**Target formation energy in crystals that contain zirconium**

Goal: find one of 11 crystals that contain zirconium with a formation energy of −2.58 eV/atom, within 0.10 eV/atom. Candidates are calculated one by one with PBEsol in GPAW. The table lists the mean nearest-neighbour distance of each candidate from earlier calculations.

| candidate | structure | mean nearest-neighbour distance (Å) |
|---|---|---|
| ZrHfAu4 | C2/m | 2.88 |
| Zr2TiWSi4 | Pm | 2.52 |
| ZrHfSnSe6 | P3m1 | 2.73 |
| ZrHf2TiO8 | P2/m | 2.03 |
| Rb2ZrF6 | P-3m1 | 2.20 |
| ZrHfSn2O8 | P2_1 | 2.07 |
| Zr3TiSi4 | Pm | 2.56 |
| ZrCo2 | cubic Laves | 2.55 |
| Zr2CuAgSi4 | P-4m2 | 2.61 |
| ZrFe2 | cubic Laves | 2.59 |
| Zr3HfRe8 | P3m1 | 2.73 |

The choice follows a trend seen in earlier results for crystals that contain zirconium. When the mean nearest-neighbour distance is larger, the formation energy is mostly higher too.

First we calculate Zr2TiWSi4. The formation energy is −0.69 eV/atom.

This is too high. So a crystal with a smaller mean nearest-neighbour distance is next: ZrHfSn2O8, with 2.07 Å. It gives −2.60 eV/atom.

The search is complete. This is the crystal it was looking for.